We searched for the strain along [001] under uniaxial stress at which the transverse strain of W3Mo2 (Fmmm) equals 0.33 % to within 0.05 %. All runs used LDA as implemented in SIESTA. The calculations are limited to -1.5, -0.75, +0.75 and +1.5 %.

The first run, at -1.5 %, gave 0.48 %. So far the result is too high. It is known that a crystal that is stretched in one direction usually shrinks across it. The search therefore moves to +0.75 %. There the value is -0.23 %. A straight line through the last two runs reaches the target at about -1.02 %. The nearest available setting is -0.75 %, which gave 0.24 %. No available setting meets the tolerance. The results for -1.5 % and -0.75 %, two adjacent settings, lie on either side of 0.33 %. The better of these is -0.75 %, giving 0.24 %. Interpolating linearly between them, the target would be reached at about -1.03 %.